### The mean nearest-neighbour distance of CsAu (CsCl type) as a function of pressure: work so far

The question for CsAu (CsCl type) is at which pressure its mean nearest-neighbour distance reaches 3.385 Å, within 0.010 Å. We answer it with PBEsol calculations in Quantum ESPRESSO. The setup allows runs at 0, 1.5, 3 and 4.5 GPa only, and nothing in between.

Our first calculation was done at 0 GPa. It gives 3.594 Å.
Our current value was too high. Physics helps here: pressure usually brings the atoms closer together. That fixes the side of the next setting, 3 GPa, and the run there gave 3.434 Å.
Drawing a straight line through the last two results puts the target at roughly 3.9 GPa. The next run was therefore at 4.5 GPa, the nearest available setting, and gives 3.382 Å.
This result is inside the tolerance, so the search is complete.

All runs mentioned above appear in the table below, in the same order in which they were made.

```
pressure (GPa)  mean nearest-neighbour distance (Å)
0                                             3.594
3                                             3.434
4.5                                           3.382
```